Screening crystals of two elements for a target Young's modulus

One candidate at a time, the Young's modulus of 15 crystals of two elements is calculated with PET-OMat-S in UPET until one lies within 10 GPa of 74 GPa.

The table below lists the volume per atom for each candidate, taken from earlier calculations.

| candidate | volume per atom (Å³) |
|---|---|
| Ga2S3 (R-3c) | 18.77 |
| FeAu7 (Fm-3m) | 17.43 |
| NbW4 (C2/m) | 16.52 |
| Sr7Mg (P-6m2) | 50.00 |
| Co9Rh (Amm2) | 11.22 |
| NiS (P4_2/mmc) | 15.84 |
| TaW3 (Cmmm) | 16.60 |
| TlI (rock salt) | 45.13 |
| Si7Ge (P-43m) | 20.77 |
| Al2Cu (P4/mmm) | 16.26 |
| HgSe (P3_221) | 29.33 |
| LaH2 (fluorite) | 15.05 |
| Ta6C5 (C2/m) | 12.13 |
| NiRu3 (P-6m2) | 13.17 |
| Co7Pd3 (P3m1) | 12.39 |

Earlier results for crystals of two elements show that those with a larger volume per atom mostly have a lower Young's modulus, and this guides the choice.

First in line is Sr7Mg, whose Young's modulus is 13 GPa.

The value lies below the target, so the search turns to a smaller volume per atom and takes TlI, at 45.13 Å³. This gives 15 GPa.

Too low. Next comes HgSe, whose volume per atom is smaller, at 29.33 Å³, and its result is 21 GPa.

This is too low, so a crystal with a smaller volume per atom is next: Ga2S3, with 18.77 Å³. It gives 63 GPa.

A straight line through the last two results puts the target at a volume per atom of about 16.00 Å³. Of those left, NiS comes nearest (15.84 Å³), and it gives 65 GPa.

The target of 74 GPa is met by NiS, at 65 GPa, after five runs.